# A target phonon-limited resistivity at 300 K among crystals of space group P-3m1

One of 10 crystals of space group P-3m1 is to be found whose phonon-limited resistivity at 300 K is 59.87 μΩ cm, to within 2.00 μΩ cm. PBEsol calculations in the unnamed code treat one candidate at a time.

Known Fermi velocities of the candidates, from earlier calculations:

| candidate | mean Fermi velocity (×10⁵ m/s) |
|---|---|
| AlCu2Ag | 7.99 |
| NbMo2 | 7.58 |
| TiMoC2 | 3.06 |
| VWC2 | 3.42 |
| Hf2CN | 5.50 |
| LiTiS2 | 3.92 |
| VMoC2 | 3.15 |
| NiCuSn2 | 8.65 |
| HfWC2 | 3.94 |
| CuPdSn2 | 10.11 |

Earlier results for crystals of space group P-3m1 show that those with a higher Fermi velocity mostly have a lower phonon-limited resistivity at 300 K. This guides the choice.

For Hf2CN, the first candidate, the phonon-limited resistivity at 300 K is 24.50 μΩ cm. Too low, so next a crystal with a lower Fermi velocity: TiMoC2, at 3.06 ×10⁵ m/s. It gives 58.91 μΩ cm. This is the crystal sought, and the search stops here after two runs.